The question: at which pressure does the change in volume per atom of BN (wurtzite) reach -1.87 %, within 0.09 %? We answer it with r2SCAN calculations in VASP 6.6.1. Only 2.5, 5, 7.5 and 10 GPa can be used as settings.

At 2.5 GPa, the first run gives -0.63 %. The first run used the setting at one end of the range, and its value came out too high. Only settings on one side remain, so 7.5 GPa is next. It gives -1.84 %. The result lies within the tolerance, so the search is over.